**Crystals that contain aluminium: screening by Debye temperature**

Which of 14 crystals that contain aluminium has a Debye temperature of 634.40 K, within 20.00 K? To answer this, the Debye temperature is computed for each candidate in turn, with PET-MAD-S 1.6 in UPET. The mean nearest-neighbour distance of each candidate, known from earlier calculations, is listed in the following table.

```json
[
  {"candidate": "AlGaSbP (Cm)", "mean nearest-neighbour distance (Å)": 2.46},
  {"candidate": "Al3GaSb3P (Cm)", "mean nearest-neighbour distance (Å)": 2.53},
  {"candidate": "InAlSb2 (P-4m2)", "mean nearest-neighbour distance (Å)": 2.72},
  {"candidate": "Y2AlN3 (Immm)", "mean nearest-neighbour distance (Å)": 2.23},
  {"candidate": "Sc3AlN4 (Pmmm)", "mean nearest-neighbour distance (Å)": 2.15},
  {"candidate": "Li2AlRh (F-43m)", "mean nearest-neighbour distance (Å)": 2.58},
  {"candidate": "AlInSbP (Pm)", "mean nearest-neighbour distance (Å)": 2.52},
  {"candidate": "TiAl6W (P4/mmm)", "mean nearest-neighbour distance (Å)": 2.68},
  {"candidate": "Y2Al5In (I4/mmm)", "mean nearest-neighbour distance (Å)": 3.04},
  {"candidate": "Al5Sb4P (Imm2)", "mean nearest-neighbour distance (Å)": 2.56},
  {"candidate": "AlIn2AsP2 (Cm)", "mean nearest-neighbour distance (Å)": 2.45},
  {"candidate": "AlCuAg2 (Pmm2)", "mean nearest-neighbour distance (Å)": 2.71},
  {"candidate": "Al2S3 (R-3c)", "mean nearest-neighbour distance (Å)": 2.38},
  {"candidate": "AlGa2InSb4 (Ima2)", "mean nearest-neighbour distance (Å)": 2.69}
]
```

The choice was guided by a trend found in earlier results for crystals that contain aluminium: where the mean nearest-neighbour distance is larger, the Debye temperature is mostly lower.

The search begins with AlGaSbP, which gives 336.67 K. The value falls short of the target. The next candidate therefore has a smaller mean nearest-neighbour distance: Sc3AlN4, at 2.15 Å, which gives 942.34 K. A straight line through the last two results puts the target at a mean nearest-neighbour distance of about 2.31 Å. Of the remaining candidates, Al2S3 comes nearest, with 2.38 Å, and gives 570.98 K. This result is too low, so a crystal with a smaller mean nearest-neighbour distance is taken next: Y2AlN3, with 2.23 Å. It gives 635.85 K. This crystal is therefore the one sought.